Searching crystals that contain palladium for a target density

We search 11 crystals that contain palladium for one with a density of 7.359 g/cm³, within 0.300 g/cm³, computing candidates one by one with PBE in GPAW. The table below lists the mean atomic mass of each candidate, which is already known.

| candidate | mean atomic mass (u) |
|---|---|
| NiPd (WC type) | 83 |
| Co3PdSiGe (Pmma) | 64 |
| Ti2Pd (I4/mmm) | 67 |
| Pd2Ir2Si3Ge (Pm) | 94 |
| Cu3Au4PdSn4 (C2/m) | 130 |
| PdPt2Te3 (Cmc2_1) | 147 |
| Ni3PdSi2Ge2 (Pm) | 60 |
| CoPdGe (P3m1) | 79 |
| Lu4MgZnPd2 (R-3m) | 125 |
| BaLiPdH3 (P6_3/mmc) | 42 |
| CaPdSO (Pmmm) | 49 |

Guiding the search is a trend seen earlier in crystals that contain palladium, whose members with a higher mean atomic mass mostly show a higher density.

The first candidate is BaLiPdH3, with a density of 4.718 g/cm³.

With the result too low, we turn to CoPdGe, which has a higher mean atomic mass (79 u). Result: 9.372 g/cm³.

A straight line through the last two results puts the target at a mean atomic mass of about 63 u. Of the candidates left, Co3PdSiGe comes nearest with 64 u, and it gives 8.558 g/cm³.

A linear estimate based on the last two results gives a mean atomic mass of about 42 u. Of the remaining crystals, CaPdSO is closest at 49 u, and its result is 4.527 g/cm³.

The linear estimate from the last two results is a mean atomic mass of about 60 u. Ni3PdSi2Ge2, with 60 u, is nearest among those left and gives 7.316 g/cm³.

That matches the target of 7.359 g/cm³, and the search among crystals stops here.